Runs with EAM in LAMMPS 22 Jul 2025 are used to find the share of Fe replaced by Mo at which the density of Fe3Ni2 (C2/m) equals 9.090 g/cm³ within 0.060 g/cm³. Calculations are available only at the following settings: 0, 33.3, 66.7 and 100 %.

The search begins at 33.3 %, with a result of 8.630 g/cm³.

The result falls short of the target. A second run at 0 %, needed to find the direction, yields 8.156 g/cm³.

The last two runs, joined by a straight line, point to about 66 %. The run at 66.7 %, the nearest setting, gives 9.105 g/cm³.

That falls within the tolerance, which ends the search. It took three runs in total.